# Search over shear strain between [010] and [001] for a chosen mean nearest-neighbour distance of NiCuPd4Sn2 (Pmmm)

Search over shear strain between [010] and [001] for NiCuPd4Sn2 (Pmmm): the mean nearest-neighbour distance should come to 2.6814 Å within 0.0007 Å. Calculations: PBEsol, the unnamed code. Calculations can be done at 0, +1.5, +3 and +4.5 % only.

Run 1 at 0 % yields 2.6836 Å.

With the first run at one end of the range and its value too high, there is only one direction left to search. +1.5 % comes next and yields 2.6812 Å.

That lies close enough to the target of 2.6814 Å, and the search stops here after two runs.

Exactly 2.6814 Å corresponds to about +1.38 %, by interpolation.